A wanted effective electron mass within a set of crystals of space group P3m1

Using GPAW with LDA, we calculate the effective electron mass of one candidate at a time until one of the 12 crystals of space group P3m1 comes within 0.040 mₑ of 0.998 mₑ.

The following table gives the minimum direct gap for each candidate, as obtained in earlier calculations.

\begin{tabular}{lr}
\hline
candidate & minimum direct gap (eV) \\
\hline
GaBN2 & 3.2 \\
Zn3CdSeS3 & 0.7 \\
LaScO3 & 3.8 \\
ZnCd3S4 & 1.1 \\
Al2InAsP2 & 1.1 \\
ZnCdTe2 & 0.8 \\
LaYO3 & 4.3 \\
Mg2HgSeS2 & 0.7 \\
InAlN2 & 1.1 \\
TiZnN2 & 1.4 \\
GeSiC2 & 3.1 \\
MgCd2Te3 & 1.1 \\
\hline
\end{tabular}

Earlier results for crystals of space group P3m1 show that those with a larger minimum direct gap mostly have a larger effective electron mass. We use this to guide the choice. We begin with GeSiC2, which gives 0.330 mₑ. Too low. We therefore choose LaYO3, with a larger minimum direct gap of 4.3 eV, and obtain 0.972 mₑ. This crystal is the one we were looking for, since its result lies within the tolerance of the target.